One of 14 crystals that contain indium with a mean nearest-neighbour distance of 2.44 Å, within a tolerance of 0.02 Å, is sought. The candidates are calculated in turn with r2SCAN+D4, using the unnamed code.

The table below lists the known mean atomic mass of each candidate.

| candidate | structure | mean atomic mass (u) |
|---|---|---|
| InAu3O2 | Cmme | 123.0 |
| Al2In3P5 | I-4m2 | 55.3 |
| Ga3InTe4 | P3m1 | 104.3 |
| Li3InO2 | Cmme | 27.9 |
| In6Te2SeS3 | Cm | 93.3 |
| In4Se3S | P3m1 | 91.0 |
| AlInSbAs | P3m1 | 84.6 |
| In2CuAsSe2 | I-4m2 | 87.7 |
| In6Te2Se3S | Cm | 101.1 |
| Na3InO2 | Pmmm | 36.0 |
| GaIn3P4 | Pmm2 | 67.3 |
| GaIn2N3 | P3m1 | 56.9 |
| ZnIn2O4 | spinel | 51.3 |
| InS | C2/m | 73.4 |

The selection makes use of the observation, from earlier results for crystals that contain indium, that a higher mean atomic mass is mostly accompanied by a larger mean nearest-neighbour distance.

The first candidate is In6Te2SeS3, for which a mean nearest-neighbour distance of 2.63 Å is obtained. This result is too high, so a crystal with a lower mean atomic mass is taken next: InS, with a mean atomic mass of 73.4 u. It gives 2.55 Å. A straight line through the last two points meets the target at a mean atomic mass of about 46.0 u. The candidate nearest to this among those left is ZnIn2O4 (51.3 u), which gives 2.06 Å. From a straight line through the two most recent results, a mean atomic mass of about 68.4 u is expected to meet the target. The next candidate is GaIn3P4, whose mean atomic mass of 67.3 u comes closest, and the result is 2.45 Å. This crystal meets the target of 2.44 Å within the tolerance and is thus the one that was sought. The search required four runs.